Which biaxial strain in the (100) plane brings the minimum direct gap of AlAgTe2 (I-42d) to its target value

Our aim was to locate the biaxial strain in the (100) plane at which AlAgTe2 (I-42d) has a minimum direct gap of 2.06 eV, allowing a deviation of 0.01 eV, and we did this through a series of mBJ calculations in VASP 6.6.1. Structural relaxation had already been carried out with HSE06 before these values were calculated. The calculations could only be carried out at -3, -1.5, 0, +1.5 and +3 %, so the answer has to be read from these settings.

A first run at 0 % yielded 2.02 eV.

The result lay too low. To learn which way to move, we ran a second calculation at +1.5 %, giving 1.97 eV.

A straight line through the last two runs reaches the target at about −1.2 %. The nearest available setting is −1.5 %, and the run there gave 2.06 eV.

Since this is within the tolerance, the search was complete.

For reference, every run mentioned above is collected in the following table in the order it was carried out.

| strain (%) | minimum direct gap (eV) |
|---|---|
| 0 | 2.02 |
| 1.5 | 1.97 |
| −1.5 | 2.06 |